# Setting the basal-plane lattice thermal conductivity at 300 K of SrMg2As2 (P-3m1): a search over strain along [0001] under uniaxial stress

SrMg2As2 (P-3m1): the strain along [0001] under uniaxial stress is sought at which the basal-plane lattice thermal conductivity at 300 K equals 6.56 W/(m K) within 0.08 W/(m K). Runs use PET-OMAD-S in UPET 0.3.1. Runs are available only at 0, +1.5, +3 and +4.5 %.

Starting at +1.5 %, the calculation gives 6.01 W/(m K). This is below the target. To find which way to go, a second run follows at +3 %. It gives 5.52 W/(m K). From a straight line through the two latest results, the target is expected near -0.2 %. At 0 %, the nearest setting available, the result is 6.53 W/(m K). The target was 6.56 W/(m K). This result is within tolerance, and the search stops here.